Our target is a lattice parameter b of 3.913 Å for CoCu (Cmmm), with a tolerance of 0.006 Å. The quantity to vary is the pressure. Calculations are done with PBEsol in VASP 6.6.1. Runs are possible only at the settings 0, 5, 10 and 20 GPa.

Step 1: run at 0 GPa. The value is 4.037 Å. The value so far is too high. We know that pressure usually shortens the lattice parameters. This tells us which side to search. The next setting is 5 GPa, and it gives 3.999 Å. A straight line through the last two runs reaches the target at about 16.3 GPa. The nearest available setting is 20 GPa. It gives 3.914 Å. The tolerance is met. The search took three runs.